# Ni2SiGe (P2_1): finding the biaxial strain in the (001) plane that gives the wanted volume per atom

At which biaxial strain in the (001) plane does the volume per atom of Ni2SiGe (P2_1) come to 11.966 Å³, within 0.006 Å³? We run r2SCAN calculations in VASP to find out. We restrict the search to -0.5, 0, +0.5 and +1 %, since the setup allows runs at these settings only.

We begin with a run at 0 %, which gives 11.953 Å³. The result so far is too low. Since stretching a crystal usually gives it more volume, the search moves to +0.5 %, which gives 11.983 Å³. The search ends without a match. Settings 0 % and +0.5 % are neighbours and enclose 11.966 Å³, yet both miss the tolerance. Of the two, 0 % gives the closer value, 11.953 Å³, and a linear estimate places the target near +0.22 %.